The question considered here is which of 13 films that contain tantalum has a density of states near the Fermi level of 0.190 states/eV per atom, within 0.040 states/eV per atom. The density of states near the Fermi level is calculated for one candidate at a time with PBEsol in GPAW.

The mean nearest-neighbour distance of each candidate, known from earlier calculations, is listed in the table below.

```
candidate          crystal structure                     film  mean nearest-neighbour distance (Å)
ZrTa2C3(10-10)                 P-3m1                   11.0 Å                                 2.12
TaNbC2(010)                     C2/m                    7.9 Å                                 2.14
Ta2V(001)                       Fmmm                    6.6 Å                                 2.62
TaAlRu2(110)                  P4/mmm                    8.7 Å                                 2.59
TaNbW(001)                         –  14 Å, Nb at the surface                                 2.74
TaNbB2(010)                     Amm2                    8.2 Å                                 2.07
ZrTaC2(11-20)                   R-3m                    9.6 Å                                 2.17
Ta3Pt2Si2Ge2(001)                  –  13 Å, Pt at the surface                                 2.61
TaB2(11-20)                   P6/mmm                    6.2 Å                                 1.97
CsTaTe3(10-10)              P6_3/mmc                    6.9 Å                                 2.98
TiTa(100)                       Cmmm                    9.7 Å                                 2.74
Hf2TaC3(001)                  I4/mmm                   13.6 Å                                 2.21
TaW3Si8(010)                    Cmmm                    7.9 Å                                 2.54
```

Among films that contain tantalum, a larger mean nearest-neighbour distance has generally gone together with a higher density of states near the Fermi level in earlier results, and the search makes use of this.

1. The search begins with TaNbW(001). Its density of states near the Fermi level is calculated to be 0.753 states/eV per atom.
2. This is too high, so a crystal with a smaller mean nearest-neighbour distance is taken next: Hf2TaC3(001), whose mean nearest-neighbour distance is 2.21 Å. It gives 0.184 states/eV per atom.

This value agrees with the target of 0.190 states/eV per atom within the tolerance, so this crystal is the one sought.